## A search among crystals that contain chlorine for a chosen elastic constant C33

This search aimed to find, among 8 crystals that contain chlorine, one whose elastic constant C33 came within 1.00 GPa of 29.06 GPa. Each candidate was calculated in turn with vdW-DF-cx using SIESTA 5.4.2. The mean nearest-neighbour distance of each candidate was already known from earlier calculations and is listed below.

| candidate | mean nearest-neighbour distance (Å) |
|---|---|
| Mg2PCl (R3m) | 2.497 |
| Zn2NCl (P3m1) | 2.053 |
| LiNbCl6 (R-3) | 2.394 |
| K5ICl4 (R-3m) | 3.204 |
| Cd2I3Cl (R-3m) | 2.874 |
| AlInPCl (R3m) | 2.602 |
| MgCl2 (CdI2 type) | 2.530 |
| NiCl2 (R-3m) | 2.377 |

In selecting candidates, I relied on the trend found earlier for crystals that contain chlorine: those with a larger mean nearest-neighbour distance mostly showed a lower elastic constant C33. First, MgCl2 was calculated, with a result of 21.09 GPa. This was too low, so a crystal with a smaller mean nearest-neighbour distance was tried next: LiNbCl6, with a mean nearest-neighbour distance of 2.394 Å. It gave 46.47 GPa. A straight line through the last two results gave about 2.487 Å for the mean nearest-neighbour distance at the target. The candidate left closest to this was Mg2PCl, at 2.497 Å, and it gave 28.54 GPa. With this result the crystal being looked for had been found, after three runs.